# Thickness of a film with (001) faces needed for a chosen electron affinity in NaH (rock salt)

At which thickness of a film with (001) faces does the electron affinity of NaH (rock salt) reach 0.74 eV, within 0.01 eV? Calculations with PBEsol in PySCF are used to find out. The geometries come from an earlier relaxation with r2SCAN. For this, the options are 7.2, 9.6, 11.9 and 14.3 Å, with nothing outside that list.

Run one is at 14.3 Å and comes out at 0.71 eV. Run one used an extreme setting, and its value was too low. That leaves settings on one side only, and 9.6 Å comes next, giving 0.79 eV.

Since the target falls between the results at 9.6 Å and 14.3 Å, we try 11.9 Å, which lies in between. The result is 0.74 eV. Close enough to 0.74 eV, so no further runs are needed.